# Selecting one of the crystals of space group P-4m2 that contain nitrogen by its bulk modulus

Which of 11 crystals of space group P-4m2 that contain nitrogen has a bulk modulus of 131.3 GPa, within 6.0 GPa? To answer this, we calculate the bulk modulus of one candidate after another with PET-MAD-S 1.6 in UPET.

Earlier calculations provide the formation energy for every candidate. These values are collected below.

| candidate | formation energy (eV/atom) |
|---|---|
| TiAlN2 | -1.46 |
| In2PN | -0.13 |
| Ca3Zr3In2N2 | -0.88 |
| Al2In4Sb4PN | -0.10 |
| Ga2PN | -0.39 |
| NaCuSnN2 | 0.31 |
| B2PN | -0.34 |
| ScInN2 | -0.98 |
| Al2PN | -0.92 |
| GaAlN2 | -1.16 |
| RbYCdN2 | -0.48 |

Since earlier results for crystals of space group P-4m2 that contain nitrogen show that a higher formation energy mostly accompanies a lower bulk modulus, we let the formation energy guide the choice.

For RbYCdN2, the first candidate, the bulk modulus is found to be 41.5 GPa. The result falls short of the target. We therefore turn to GaAlN2, whose formation energy is lower at -1.16 eV/atom, and obtain 198.2 GPa. From a linear estimate based on the last two results, the target should lie at a formation energy of about -0.87 eV/atom. The nearest candidate left is Ca3Zr3In2N2 (-0.88 eV/atom), which gives 86.3 GPa. The last two results suggest, on a straight line, a formation energy of about -0.99 eV/atom. We therefore calculate ScInN2, whose formation energy of -0.98 eV/atom is the closest remaining, and obtain 135.3 GPa. This meets the requirement, and the search is complete after four runs.